Which of 11 crystals of space group Pmmn has a density of 5.6 g/cm³, within 0.2 g/cm³? We calculate the density for one candidate at a time, with PBE in VASP.

We already know the mean atomic mass for each candidate:

<table>
<tr><th>candidate</th><th>mean atomic mass (u)</th></tr>
<tr><td>Nb2O5</td><td>38.0</td></tr>
<tr><td>InBN2</td><td>38.4</td></tr>
<tr><td>InAs</td><td>94.9</td></tr>
<tr><td>CoSi</td><td>43.5</td></tr>
<tr><td>Cu3Ge</td><td>65.8</td></tr>
<tr><td>HfTaSi2</td><td>103.9</td></tr>
<tr><td>BSbN2</td><td>40.1</td></tr>
<tr><td>RbNa2BO3</td><td>27.2</td></tr>
<tr><td>ZrTiNb2Si4</td><td>54.7</td></tr>
<tr><td>Ge2SeS</td><td>64.1</td></tr>
<tr><td>LiMnO2</td><td>23.5</td></tr>
</table>

The choice follows a trend from earlier results for crystals of space group Pmmn: a higher mean atomic mass mostly comes with a higher density.

1. First we calculate LiMnO2. We get 4.1 g/cm³.
2. This is too low. So we pick a crystal with a higher mean atomic mass: CoSi, with 43.5 u. It gives 6.4 g/cm³.
3. The linear estimate gives a mean atomic mass of about 36.5 u. Of the crystals left, Nb2O5 lies nearest, at 38.0 u. We get 4.4 g/cm³.
4. We draw a straight line through the last two points. It predicts the target near a mean atomic mass of 41.3 u. The closest remaining candidate is BSbN2 (40.1 u). Its result is 5.5 g/cm³.

This crystal fits the target of 5.6 g/cm³. We end the search here.